Biaxial strain in the (0001) plane needed for a target density in AlCoAg (P3m1)

The biaxial strain in the (0001) plane giving AlCoAg (P3m1) a density of 7.053 g/cm³ (within 0.009 g/cm³) is sought. Each run uses EAM in LAMMPS 22 Jul 2025. Runs are available only at 0, +0.8, +1.6 and +2.4 %.

First run at +0.8 % gives 7.118 g/cm³. Value so far is too high. Since stretching a crystal usually lowers its density, the next setting is +2.4 %, which gives 6.993 g/cm³. Estimate by straight line: +1.63 %. Next run at +1.6 %: 7.054 g/cm³. The result is close enough to 7.053 g/cm³. Search ends.